The task is to find, among 13 crystals that contain indium, a crystal with a refractive index of 1.85, to within 0.04, calculating one candidate at a time with PBEsol in the unnamed plane-wave code. Each candidate's minimum direct gap is already known from earlier calculations, and the table below lists them:

| candidate | minimum direct gap (eV) |
|---|---|
| Al5InP6 (P3m1) | 1.627 |
| AlInO3 (R32) | 2.803 |
| Sc2InF9 (Cmmm) | 5.864 |
| ZrIn2F6 (C2/m) | 3.090 |
| GaInC3N6 (R3c) | 2.030 |
| CaIn2O4 (spinel) | 2.082 |
| Na2GaInS4 (I-4) | 2.229 |
| Al2Ga2InN5 (Imm2) | 1.485 |
| GaIn3O6 (R3) | 1.446 |
| Zn2AlInO5 (P6_3/mmc) | 1.573 |
| Mg2GaIn3O8 (R-3m) | 1.975 |
| AlInP2 (Pmc2_1) | 1.594 |
| ScAl2InO6 (Cm) | 3.244 |

Among earlier results for crystals that contain indium, those with a larger minimum direct gap mostly have a lower refractive index, so that is what guides the choice here.

First up is Zn2AlInO5, which gives 2.06. We're above the target, so we pick Na2GaInS4, whose minimum direct gap of 2.229 eV is larger. That gives 2.17. The result for Na2GaInS4 moved away from the target, against the rule of thumb, so the minimum direct gap isn't the whole story. Still, the search goes on. We're above the target, so we pick ZrIn2F6, whose minimum direct gap of 3.090 eV is larger. That gives 1.83. So this is the crystal we were looking for.